At which strain along [010] under uniaxial stress does the band gap of Mg3Zn3Al4N8 (C2) come to 1.934 eV, within 0.007 eV? This is determined with LDA in CP2K. Before the calculations, each structure was relaxed with r2SCAN. Calculations are available only at -3, -1.5, 0, +1.5 and +3 %.

The first run, at -1.5 %, gives 1.970 eV.

The result is above the target. To find the direction, a second run is made at 0 %, which gives 1.935 eV.

The result matches the target of 1.934 eV within tolerance, and no further runs are needed.